We screen 13 crystals of space group P1 for a band gap of 3.5 eV, with a tolerance of 0.1 eV. Each calculation uses PBE in GPAW 26.7.0 and treats a single candidate. All structures had been relaxed with PBEsol before these calculations. We list the candidates together with their known mean atomic masses.

```
candidate,mean atomic mass (u)
Na2Ga2Si3GeO12,26.71
Te4Se5,100.58
Al12BiSb2As3P6,49.45
SiGe2CN4O2,27.34
Ga12BiSb2As3P6,70.82
Zr3HfSe8,90.33
Zn4Si2GeSnN8,38.82
Nb4As3PO16,36.81
AlGa10InAs2P10,54.11
ScInSiGeO7,33.86
AlGaIn2Te6,109.19
In12BiSb2As3P6,93.37
Sn2Sb2Te5,124.33
```

Among crystals of space group P1, those with a higher mean atomic mass mostly have a smaller band gap, according to earlier results. The search uses this trend. Our first candidate, Te4Se5, yields 0.2 eV. The result undershoots. A lower mean atomic mass should help, so we take Na2Ga2Si3GeO12 (26.71 u). It returns 3.9 eV. By a linear estimate, the target corresponds to a mean atomic mass of about 34.70 u. ScInSiGeO7, at 33.86 u, is the nearest remaining choice. It yields 3.4 eV. It matches 3.5 eV within the tolerance. The search ends after three runs.